The aim is to find the pressure giving Cs2AgBiBr6 (Fm-3m) a band gap of 1.117 eV, accurate to 0.010 eV. Each run is a PBE calculation in Quantum ESPRESSO. The geometries used here come from an earlier relaxation with r2SCAN. The set of possible runs is fixed: 0, 1.5, 3 and 6 GPa.

At 0 GPa, the first value obtained is 1.278 eV. The first setting tried sits at the edge of the range, and the result was too high. Only settings on one side are left to try. 1.5 GPa comes next and yields 1.187 eV. A straight line through the last two runs reaches the target at about 2.7 GPa. The nearest available setting is 3 GPa, which gives 1.114 eV. The result lies within the tolerance, which ends the search after three runs.